# Search among crystals of space group Cm for a given effective electron mass

To find which of 14 crystals of space group Cm has an effective electron mass of 0.764 mₑ within 0.020 mₑ, I calculated the candidates one by one using VASP 6.6.1 at the PBEsol level.

I list below the band gap of the candidates, as known from earlier calculations.

```
candidate      band gap (eV)
Mg4ZnCdTe6               1.7
HfSi2Ge4SnO16            2.1
Al3GaSb3P                0.4
AlGa7As5P3               0.9
Al2GaSb2P                0.7
MgCd4HgSe3S3             0.7
Mg2CdGe3O6               1.3
Na2CdSnSe3S              0.8
ScInBN3                  1.7
BePb4SeS4                0.7
AlGa2As2P                1.3
Cd5SnSeS5                1.2
AlGa5In2N8               1.2
ZrHfInTlO6               2.7
```

Among crystals of space group Cm, a larger band gap has mostly gone with a larger effective electron mass in earlier results. This guided the choice of candidates.

1. A first calculation for Na2CdSnSe3S gave 0.185 mₑ.
2. To bring the value up, I chose ZrHfInTlO6, whose band gap is larger at 2.7 eV. Its result was 0.766 mₑ.

That places the crystal within the tolerance, and the search among the candidates ended there.